### Screening of films that contain tungsten for a set net spin moment per atom

r2SCAN calculations in the unnamed plane-wave code are run one candidate at a time to find which of 11 films that contain tungsten has a net spin moment per atom of 0.809 μB, within 0.040 μB. Relaxation of the structures had been done with PBEsol in advance.

From earlier calculations, the density of states near the Fermi level is known for every candidate:

```
candidate          crystal structure                     film  DOS within 0.2 eV of the Fermi level (states/eV per atom)
MnW(010)                        Cmm2                    4.2 Å                                                        1.0
Mn2Ni5W3(110)                      –   9 Å, Mn at the surface                                                        0.7
MnCo2WP2(100)                 Pmn2_1                    7.1 Å                                                        0.7
Zr3TiW2C6(11-20)                   –   9 Å, Ti at the surface                                                        0.3
MnCo2Ni2Pt2W(110)                  –    8 Å, W at the surface                                                        0.7
TaWMo3C5(010)                      –  14 Å, Ta at the surface                                                        0.2
VWO4(100)                       Cmmm                    6.6 Å                                                        0.3
CrW2MoN4(010)                     Cm                    5.7 Å                                                        0.4
VWMo3C5(010)                       –   14 Å, V at the surface                                                        0.2
CoW(11-20)                   WC type                    6.7 Å                                                        0.8
Nb2VWO8(010)                    Cmm2                    6.8 Å                                                        0.3
```

Earlier results for films that contain tungsten show that those with a higher density of states near the Fermi level mostly have a larger net spin moment per atom, and this guides the choice. Starting with CrW2MoN4(010), the net spin moment per atom comes out as 0.173 μB. Since the result is too low, CoW(11-20) is chosen for its higher density of states near the Fermi level (0.8 states/eV per atom). It gives 0.797 μB. This matches the target of 0.809 μB within the tolerance, and after two runs the crystal sought has been found.